Search over biaxial strain in the (001) plane for MgHgSe2 (Pm), target density 5.75 g/cm³ within 0.01 g/cm³, using PBEsol in VASP. Runs are possible only at -0.5, 0, +0.5 and +1 %.

At 0 % the result is 5.78 g/cm³.

The value is too high. Since stretching a crystal usually lowers its density, the next setting is +0.5 %, which gives 5.75 g/cm³.

The target of 5.75 g/cm³ is met within tolerance, so the search stops here.